# Density across a set of crystals of space group Pm-3n

Using PBEsol in the unnamed plane-wave code, the density of 14 crystals of space group Pm-3n is calculated one candidate at a time until one lies within 0.40 g/cm³ of 11.41 g/cm³.

For all candidates, the mean atomic mass is known in advance:

```
candidate  mean atomic mass (u)
Tl3Au                       203
Nb3Rh                        95
Mn3Ga                        59
Re3Si                       147
Re3Ge                       158
OsRe3                       187
Nb3Ir                       118
Re3Sn                       169
Cu3As                        66
Mo3Ge                        90
Nb3Sn                        99
Nb3Os                       117
Ta                          181
Nb3Sb                       100
```

For crystals of space group Pm-3n, earlier results indicate that the density is mostly higher where the mean atomic mass is higher. The choice of candidates follows this. We start with Nb3Sn, which gives 9.08 g/cm³. This is too low, so a crystal with a higher mean atomic mass is next: Nb3Ir, with a mean atomic mass of 118 u. It gives 11.70 g/cm³. With a result inside the tolerance, this is the crystal sought, found after two runs.